Search over biaxial strain in the (001) plane for KTaO3 (cubic perovskite). Target mean nearest-neighbour distance: 2.10 Å ± 0.01 Å. Method PBEsol, program SIESTA. The grid of settings is fixed at -3.6, -2.4, -1.2 and 0 %, so every run has to use one of these.

Run 1: 0 %, result 2.16 Å.

As stretching a crystal usually moves its atoms apart, a value that is too high calls for a step toward −1.2 %. That run gives 2.14 Å.

A straight line through the last two runs reaches the target near −3.6 %. Nearest available setting −3.6 % gives 2.10 Å.

This result is close enough to 2.10 Å, and the search ends.